Matching a desired density of states near the Fermi level within a set of films that contain tungsten

The question here is which of 8 films that contain tungsten has a density of states near the Fermi level of 0.277 states/eV per atom, within 0.020 states/eV per atom. The density of states near the Fermi level is calculated one candidate at a time with PBEsol in CP2K. The following table lists the mean nearest-neighbour distance of each candidate, taken from earlier calculations.

\begin{tabular}{lrrr}
\hline
candidate & crystal structure & film & mean nearest-neighbour distance (Å) \\
\hline
RuWO4(100) & Cmmm & 10.2 Å & 1.9132 \\
TaW(010) & Cmme & 4.6 Å & 2.6539 \\
W2Mo3Si10(100) & – & 8 Å, W at the surface & 2.5544 \\
WB2(10-10) & P6\_3/mmc & 7.6 Å & 1.8914 \\
Re2W5(110) & C2/m & 12.9 Å & 2.6351 \\
CoWP(001) & Pnma & 6.7 Å & 2.2384 \\
Ta2WN3(11-20) & – & 9 Å, W at the surface & 2.1280 \\
V2WB3(001) & – & 9 Å, W at the surface & 1.9938 \\
\hline
\end{tabular}

Among films that contain tungsten, a larger mean nearest-neighbour distance has mostly gone together with a higher density of states near the Fermi level in earlier results. The search uses this as a guide.

A first calculation, for Re2W5(110), yields 0.842 states/eV per atom. This is too high, so a crystal with a smaller mean nearest-neighbour distance is next: V2WB3(001), whose mean nearest-neighbour distance is 1.9938 Å. It gives 0.540 states/eV per atom. That is above the target, so we choose WB2(10-10), whose mean nearest-neighbour distance of 1.8914 Å is smaller. It gives 0.288 states/eV per atom. This crystal therefore meets the requirement, which completes the search.